For Fe2P (P-62m), I searched for the share of P replaced by As that brings the volume per atom to 12.65 Å³ ± 0.07 Å³. All runs used PBE in GPAW. I can only run calculations at the following settings: 0, 33.3, 66.7 and 100 %.

Starting point: 66.7 %, result 12.24 Å³. The value is below the target. To find the direction, I tried 0 %, which gave 11.24 Å³.

The linear estimate from the two latest runs is 94 %. Taking the nearest setting, 100 %, I obtained 12.68 Å³. The result lies within the tolerance of the target, so no further runs are needed.